### Screening crystals of space group Pm by mean nearest-neighbour distance

Here we search 12 crystals of space group Pm for a mean nearest-neighbour distance of 1.8355 Å, to within 0.0300 Å. Each candidate is calculated in turn with r2SCAN, using VASP.

The mean atomic mass of each candidate is already known and is listed below.

| candidate | mean atomic mass (u) |
|---|---|
| Al3InN4 | 31 |
| Si5SnC6 | 28 |
| Si4Sn3C | 60 |
| YScBN3 | 31 |
| Nb3Co3Si2GeSn | 70 |
| Ge5Sn2C5 | 55 |
| KNaH2S2 | 21 |
| HfTiIr2Si4 | 90 |
| PdPt3SiGe3 | 117 |
| Hf2Ti2CN | 80 |
| Al5Ga3Sb4As4 | 71 |
| HfTaN | 124 |

Previous results for crystals of space group Pm point to a simple pattern. Where the mean atomic mass is higher, the mean nearest-neighbour distance is mostly larger as well, and the search follows that.

The search opens with HfTiIr2Si4, and the result is 2.4154 Å. That is too high, so a crystal with a lower mean atomic mass is next: Si5SnC6, whose mean atomic mass is 28 u. It gives 1.8962 Å. By a straight line through the two latest points, the target corresponds to a mean atomic mass of about 21 u. We pick KNaH2S2, at 21 u, and get 1.8354 Å. This crystal meets the target, so the search is done.